Finding the biaxial strain in the (001) plane that gives MgO (rock salt) a chosen density

The goal is the biaxial strain in the (001) plane at which MgO (rock salt) has a density of 3.56 g/cm³, to within 0.01 g/cm³. Each run uses PBE+D2 in Quantum ESPRESSO. The choice of setting is limited to -1.6, -0.8, 0, +0.8 and +1.6 %.

At 0 %, the result is 3.61 g/cm³.

The result is too high, and stretching a crystal usually lowers its density. So +0.8 % is the next setting. It yields 3.57 g/cm³.

The target is 3.56 g/cm³, and this result lies within the tolerance. We stop here.